Search among crystals of space group Pm for a target minimum direct gap

Aim: among 11 crystals of space group Pm, find one with a minimum direct gap of 2.332 eV (tolerance 0.080 eV). Each candidate is calculated in turn with LDA, using VASP 6.6.1. Structures were relaxed beforehand with rVV10.

Before starting, the mean atomic mass of each crystal is available, as follows.

| candidate | mean atomic mass (u) |
|---|---|
| GeSnTeSe | 99.5 |
| WMoO6 | 47.0 |
| Bi4Se3S3 | 116.9 |
| WMo3O12 | 41.5 |
| Ge4TeSeS2 | 70.2 |
| BiSbAs2O8 | 50.7 |
| Sn4TeSeS2 | 93.2 |
| Pt2Sn2Se5S3 | 93.2 |
| WMo3Se12 | 88.7 |
| MgGeSn2O4 | 49.8 |
| Ge4Sn4TeSe7 | 90.4 |

Past results for crystals of space group Pm: where the mean atomic mass is higher, the minimum direct gap is mostly smaller. Choosing candidates on that basis. Run 1: Ge4TeSeS2, with a minimum direct gap of 0.755 eV. Since the last result is too low, tried WMo3O12 (a lower mean atomic mass, 41.5 u) and got 2.285 eV. This crystal meets the target of 2.332 eV. Search ended after two runs.